The question is at which strain along [001] under uniaxial stress the minimum direct gap of LiGaO2 (P4/mmm) reaches 1.52 eV, within 0.02 eV. Calculations with PW91 in FLEUR answer it. Structural relaxation preceded these calculations and used LDA. Calculations are available only at -1.6, -0.8, 0, +0.8 and +1.6 %, so the answer must be chosen from these settings.

The first run, at 0 %, gives 1.65 eV. The value is too high so far, and the direction of change is not yet known, so +0.8 % is tried next. The result is 1.52 eV. This meets the target of 1.52 eV within the tolerance, and no further runs are needed.